### Finding the biaxial strain in the (0001) plane that gives NbMoN2 (P-3m1) a chosen strain normal to the plane

At which biaxial strain in the (0001) plane does NbMoN2 (P-3m1) reach a strain normal to the plane of 0.536 %, within 0.100 %? We answer this with r2SCAN calculations in VASP 6.6.1. Only the settings -2, -1, +1 and +2 % are available for runs.

A first run at +2 % returns −0.985 %. It is known that a crystal that is stretched in a plane usually gets thinner across it. As the current value is too low, the search moves to −1 % and obtains 0.492 %. That is close enough to the target of 0.536 %, and the search stops here.